The question is which of 13 crystals that contain antimony has an effective hole mass of 1.46 mₑ, within 0.05 mₑ. The effective hole mass is calculated for one candidate at a time with PBEsol in VASP.

Below, the candidates are listed with their band gap, taken from earlier calculations.

| candidate | band gap (eV) |
|---|---|
| AlGa2InSb2AsP (Cm) | 0.4 |
| Al2B4Sb2As3P (Cm) | 0.4 |
| Na2Mg2SbP (P4mm) | 0.8 |
| Cs2KSbI6 (Fm-3m) | 2.3 |
| Cs5Sr2Sb3 (I4/mmm) | 0.4 |
| K2BiSbO4 (C2) | 1.6 |
| Al2InSbAs2 (I-4m2) | 0.6 |
| PbSbAsO6 (P-31c) | 2.0 |
| Al8Sb3AsP4 (R3m) | 0.5 |
| Na2BiSbO4 (C2) | 1.0 |
| Li6BiSb (R-3m) | 0.5 |
| CuSbS2 (P3m1) | 0.3 |
| Ca2MgCd3Sb4 (Cm) | 0.3 |

For crystals that contain antimony, those whose band gap is larger have mostly had an effective hole mass that is larger as well, according to earlier results. That guides which candidate comes next.

I start with Al2B4Sb2As3P, which gives 0.25 mₑ. The value falls short, so I move to Na2BiSbO4, where the band gap is larger (1.0 eV). It gives 0.90 mₑ. A linear estimate from the last two results gives a band gap of about 1.5 eV. The closest remaining candidate is K2BiSbO4 (1.6 eV). Its result is 1.43 mₑ. That matches the target of 1.46 mₑ, and the search stops after three runs.